Finding a crystal with a chosen transverse speed of sound among crystals of space group R3

Out of 12 crystals of space group R3, I looked for one with a transverse speed of sound of 3.910 km/s, within 0.030 km/s. Each candidate was calculated in turn using rigid-ion Morse in LAMMPS 22 Jul 2025. The mean atomic mass of each candidate is already known and is listed in the table below.

\begin{tabular}{lr}
\hline
candidate & mean atomic mass (u) \\
\hline
MnCoSn2O6 & 44.73 \\
TiCo2SnO6 & 38.04 \\
Mg2Zn2GeSn3O12 & 40.01 \\
BaZrFe2O6 & 43.62 \\
ZrTiNi2O6 & 35.25 \\
MgZn3Si2Sn2O12 & 35.30 \\
Mg2ZrTiO6 & 28.37 \\
BaTiFe2O6 & 39.29 \\
LiAlSn2O6 & 36.73 \\
ScAl3O6 & 22.19 \\
CaZnSn2O6 & 43.89 \\
MgTiZnSnO6 & 35.23 \\
\hline
\end{tabular}

Previous results indicate that, for crystals of space group R3, those with a higher mean atomic mass tend to have a lower transverse speed of sound. I used this to select the candidates. The first candidate is Mg2Zn2GeSn3O12, and its transverse speed of sound comes out as 3.339 km/s. The value is below the target, so the next candidate has a lower mean atomic mass. This is MgTiZnSnO6 (35.23 u), which gives 3.570 km/s. A linear estimate based on the last two results suggests a mean atomic mass of about 28.19 u. Of the remaining crystals, Mg2ZrTiO6 (28.37 u) lies nearest to this, and its result is 4.114 km/s. The search therefore ended without a match. On the basis of the results so far and the rule guiding the search, the crystal being sought should have a mean atomic mass between 28.37 u and 35.23 u, yet none of the untried candidates falls within that range. The closest result was that of Mg2ZrTiO6, at 4.114 km/s.